### Adjusting the share of Ni replaced by Pt to reach a required formation energy of Ni4W (I4/m)

The aim is to find the share of Ni replaced by Pt that brings the formation energy of Ni4W (I4/m) to -0.2814 eV/atom, with a tolerance of 0.0080 eV/atom. Runs were done with PET-OMat-S in UPET 0.3.1. Only a fixed set of settings can be used for the runs, namely 0, 25, 50, 75 and 100 %.

The initial run was done at 25 % and yields -0.1904 eV/atom.

Because the value lies above the target and the direction is unknown after one run, a run at 75 % followed. It gives -0.2765 eV/atom. With this, the tolerance is satisfied and the search was stopped.